Which pressure gives Sr2HfSnO6 (P4/m) a lattice parameter a of 5.59 Å, within 0.01 Å, is determined here by calculations with PBEsol in Quantum ESPRESSO. Runs could be performed at 0, 4, 8 and 12 GPa and at no other settings.

The search begins at 0 GPa, which gives 5.69 Å. Here the value was too high, and pressure usually shortens the lattice parameters. The next setting chosen on that basis was 4 GPa, giving 5.64 Å. A straight line through the last two runs reaches the target at about 8.0 GPa. The nearest available setting is 8 GPa, which gives 5.59 Å. That result is within the tolerance, and no further runs were needed.